The task was to find the biaxial strain in the (001) plane at which the volume per atom of Al3In3Sb5As (Pmm2) reached 30.86 Å³, within 0.06 Å³. This was determined with r2SCAN calculations in the unnamed code. The available runs covered -1, 0, +1 and +2 %, and nothing in between or beyond.

A first calculation at 0 % returned 30.98 Å³. The last result was too high. The next setting, -1 %, was chosen on the side indicated by the fact that stretching a crystal usually gives it more volume. It gave 30.67 Å³. The search was closed with no setting inside the tolerance. Results for -1 % and 0 %, which were neighbours in the available set, lay on either side of 30.86 Å³. 0 % gave the closer value, 30.98 Å³. A straight-line fit between them reached the target at approximately -0.4 %.